Searching among films with (001) faces for a wanted surface energy

Which of 13 films with (001) faces has a surface energy of 0.38 J/m², within 0.06 J/m²? We calculate the surface energy one candidate at a time with r2SCAN in VASP.

The candidates and their mean nearest-neighbour distance, as found in earlier calculations, are these:

| candidate | crystal structure | film | mean nearest-neighbour distance (Å) |
|---|---|---|---|
| Sr(001) | bcc | 16.3 Å | 4.17 |
| CuAgAu2Sn2(001) | Immm | 13.5 Å | 2.79 |
| MgO(001) | rock salt | 12.6 Å | 2.09 |
| LaBi(001) | rock salt | 19.7 Å | 3.30 |
| YWN3(001) | C2/c | 8.7 Å | 1.93 |
| NiSbS(001) | P2_13 | 8.8 Å | 2.36 |
| MgF2(001) | Pa-3 | 4.9 Å | 1.91 |
| Yb(001) | fcc | 10.7 Å | 3.80 |
| TaC(001) | rock salt | 6.7 Å | 2.16 |
| Cs2Se(001) | Pnma | 10.7 Å | 3.51 |
| OsSi(001) | P2_13 | 7.2 Å | 2.39 |
| TiO2(001) | Pbcn | 4.9 Å | 1.81 |
| Al4GeO8(001) | C2/m | 15.1 Å | 1.78 |

For films with (001) faces, earlier results show that the surface energy is mostly lower where the mean nearest-neighbour distance is larger. We let this guide the search.

The calculation for NiSbS(001), our first candidate, gives a surface energy of 0.50 J/m². The value is above the target. A larger mean nearest-neighbour distance is therefore sought, and OsSi(001) (2.39 Å) is calculated next, giving 2.77 J/m². OsSi(001) does not follow the rule of thumb: its result lies further from the target. Other things besides the mean nearest-neighbour distance matter, and the search continues. To bring the value down, I chose Sr(001), whose mean nearest-neighbour distance is larger at 4.17 Å. Its result was 0.38 J/m². This crystal meets the target, and the search ends after three runs.